# Selecting from crystals of space group I4/mmm by net spin moment per atom

The task is to find, among 12 crystals of space group I4/mmm, a crystal whose net spin moment per atom is 0.946 μB, within 0.040 μB. Each candidate is calculated in turn with PBEsol as implemented in SIESTA. Prior to these calculations, the structures were relaxed with PBE.

For each candidate, the density of states near the Fermi level from earlier calculations is given in the table below.

| candidate | DOS within 0.2 eV of the Fermi level (states/eV per atom) |
|---|---|
| LaMn2Si2 | 0.617 |
| BaMnSb2 | 0.715 |
| SrMnPb2 | 0.758 |
| Ni2CuO3 | 0.625 |
| Fe2Co3Pt2 | 1.058 |
| Mn3Fe2 | 1.180 |
| Fe2Ni3Pt2 | 1.266 |
| Fe2Pd3 | 0.999 |
| Fe2Cu3Pt2 | 0.556 |
| CaMnPb2 | 0.784 |
| Fe2Ni | 0.809 |
| Nb4VN5 | 0.547 |

The choice of the next candidate follows a tendency seen in earlier results for crystals of space group I4/mmm, where a higher density of states near the Fermi level mostly goes with a larger net spin moment per atom. The search begins with Fe2Pd3. Its net spin moment per atom is 1.458 μB. Since the result is too high, the next candidate should have a lower density of states near the Fermi level. We choose SrMnPb2, with 0.758 states/eV per atom, and obtain 0.954 μB. This crystal is therefore the one that was sought, and the search ends after two runs.